Using CP2K and PBE+D3, the band gap of 8 crystals of space group Imma is calculated candidate by candidate until one reaches 3.7 eV within 0.1 eV.

The table gives the known mean atomic mass of the candidates.

<table>
<tr><th>candidate</th><th>mean atomic mass (u)</th></tr>
<tr><td>CaZn2</td><td>57</td></tr>
<tr><td>RbNa3F4</td><td>29</td></tr>
<tr><td>LaGaO3</td><td>51</td></tr>
<tr><td>LaZn2</td><td>90</td></tr>
<tr><td>NaBiSe2</td><td>97</td></tr>
<tr><td>AlGaH6</td><td>13</td></tr>
<tr><td>LaAlO3</td><td>43</td></tr>
<tr><td>Ag2IBr</td><td>106</td></tr>
</table>

For crystals of space group Imma, a higher mean atomic mass mostly goes with a smaller band gap, as earlier results show. We use this to choose.

We begin with Ag2IBr and obtain 0.6 eV. Too low, then. Next is LaGaO3, whose mean atomic mass of 51 u is lower, and it yields 3.1 eV. Drawing a straight line through the last two points suggests a mean atomic mass of roughly 38 u. We take LaAlO3, with 43 u, and obtain 3.7 eV. The search ends with LaAlO3 at 3.7 eV, after three runs.